Calculations with GFN1-xTB in tblite were used to find the biaxial strain in the (10-10) plane at which Al2GaAsP2 (P3m1) has a volume per atom of 21.928 Å³, within 0.090 Å³. Runs can be performed at -3, -1.5, 0, +1.5 and +3 %, and at no other setting.

A first calculation at -3 % yielded 21.103 Å³. So far the result is too low. It is known that stretching a crystal usually gives it more volume. The search therefore moves to 0 %. There the value is 21.940 Å³.

This meets the tolerance. In total, the search required two runs. From interpolation between the runs, exactly 21.928 Å³ corresponds to about -0.04 %.